Strain along [001] under uniaxial stress as a control on the uniaxial stress of Zr2CoCu (Pm)

This section traces a search for the strain along [001] under uniaxial stress at which the uniaxial stress of Zr2CoCu (Pm) equals 0.57 GPa, within 0.06 GPa, based on SevenNet-l3i5 calculations performed in SevenNet 0.13.0. It should be kept in mind that the calculations were restricted to -1.5, -0.75, +0.75 and +1.5 %.

We begin at +0.75 %, where the calculation yields 0.30 GPa. The current value is too low, and the physics offers a clear guide here: more stretching needs more tensile stress. Following this, the search turns to +1.5 %, where the value is 0.59 GPa. That result is close enough to the target, so no further runs are needed. In total the search took two runs. An interpolation between the runs places the exact value of 0.57 GPa near +1.448 %.